# Finding the biaxial strain in the (0001) plane that gives NaLiNb2O6 (R3) the mean nearest-neighbour distance we want

We want to find the biaxial strain in the (0001) plane at which NaLiNb2O6 (R3) has a mean nearest-neighbour distance of 1.9496 Å, give or take 0.0010 Å. To get there, we run PET-OMat-S in UPET 0.3.1. We can only run it at -3.6, -2.4, -1.2 and 0 %, so those are the settings to pick from.

At 0 %, the result is 1.9759 Å. So far the result is too high. The physics helps here: stretching a crystal usually moves its atoms apart. Following that, we pick −2.4 %, which comes out at 1.9602 Å.

From a straight line through the last two runs, the target should be around −4.0 %. We run at −3.6 %, the nearest available setting, and get 1.9501 Å. This result meets the target within the tolerance, and with three runs made, we're finished.